Using Elk 10.4.9 with AM05, we search for the pressure at which the minimum direct gap of MgZnO2 (P3m1) comes to 1.92 eV within 0.02 eV. We used crystal structures relaxed earlier with PBE. We can run calculations at 0, 5, 10 and 15 GPa, and at no other settings.

At 0 GPa, the starting point, the result is 1.77 eV. Next came 10 GPa, which gave 1.95 eV. It was chosen because the first run, made at the outermost setting, had produced a value that was too low, leaving only the settings on one side.

Since the results at 0 GPa and 10 GPa bracket the target, the next run is at 5 GPa, in between. It yields 1.87 eV. The target of 1.92 eV falls in the gap between two neighbouring settings, 5 GPa and 10 GPa. Since neither result is within the tolerance, there is no setting to report. The best available is 10 GPa, which gives 1.95 eV, and a linear estimate between the two places the target at about 8.1 GPa.